Which of 11 crystals of three elements has an electronic permittivity of 2.623, within 0.200? Electronic permittivity is calculated one candidate at a time with PBE in VASP 6.6.1. Each candidate already has a calculated minimum direct gap, listed below.

```
candidate                  minimum direct gap (eV)
SnTeO4 (Cmmm)                                1.696
LiAgCl2 (P3m1)                               2.380
WTeO6 (R-3)                                  2.152
MgTiO3 (R-3)                                 3.578
KNbO3 (cubic perovskite)                     2.173
CaCO3 (Ama2)                                 4.889
CsMgF3 (cubic perovskite)                    6.699
Al3InP4 (Amm2)                               1.520
Tl3I2Br (P-6m2)                              2.010
AlAsO3 (R3m)                                 4.516
Rb2BrCl (P4/mmm)                             4.184
```

Earlier results for crystals of three elements show that those with a larger minimum direct gap mostly have a lower electronic permittivity. This guides the choice.

1. Run 1 is WTeO6, with electronic permittivity at 6.072.
2. This is too high, so a crystal with a larger minimum direct gap is taken next: AlAsO3, whose minimum direct gap is 4.516 eV. It gives 3.949.
3. To bring the result down, CaCO3 was tried, having a larger minimum direct gap of 4.889 eV. It gives 2.722.

This is the crystal sought, found after three runs.